The mean nearest-neighbour distance of Si2GeC (I-42d) depends on the thickness of a film with (110) faces. We look for the thickness of a film with (110) faces at which it equals 1.965 Å, within 0.001 Å. All runs use SevenNet-0 in SevenNet. The allowed settings are 3.5, 5.3, 7 and 8.8 Å, and no others.

The first run is at 7 Å. It gives 1.982 Å. This is too high. One run alone does not tell us which way to go, so we try 5.3 Å. It gives 1.965 Å. The result agrees with the target 1.965 Å within the tolerance. We stop after two runs.